Search over 10 crystals of space group Pmm2 that contain phosphorus for a band gap of 1.324 eV, to within 0.050 eV. Calculations: GLLB-SC in GPAW 26.7.0, one crystal at a time. Structures were relaxed beforehand with PBEsol. The mean atomic mass of each candidate is already known:

| candidate | mean atomic mass (u) |
|---|---|
| Ga4As3P | 66.83 |
| AlInAsP | 61.92 |
| AlGa3P4 | 45.01 |
| Ga2In2AsP3 | 67.12 |
| AlInSbP | 73.63 |
| B3AsP2 | 28.22 |
| Ga3As2P | 65.00 |
| Ga3InAs2P2 | 66.97 |
| Ga8SbAs6P | 72.50 |
| AlGaSbP | 62.36 |

For crystals of space group Pmm2 that contain phosphorus, a higher mean atomic mass has mostly gone with a smaller band gap in earlier results. This guides the choice here.

Run 1: Ga4As3P, with a band gap of 1.444 eV. Going to a higher mean atomic mass because the value is too high: Ga3InAs2P2, mean atomic mass 66.97 u, result 1.298 eV. Match found: this is the crystal that was looked for. Search closed.